This report tracks a search: we vary the biaxial strain in the (001) plane for MnFeNi6 (Cmmm) until its maximum atomic spin moment reaches 3.148 μB within 0.005 μB, calculating with PBEsol in the unnamed plane-wave code. At present the workflow accepts just the settings -1.5, 0, +1.5 and +3 %.

At 0 %, the first calculation yields 3.119 μB. This is too low, and one run does not show which way to go, so we make a second run at -1.5 %. It gives 3.073 μB.

A linear estimate from the last two runs puts the target near +0.9 %. We run the nearest available setting, +1.5 %, and get 3.149 μB. The result matches 3.148 μB within the tolerance, and the search stops after three runs.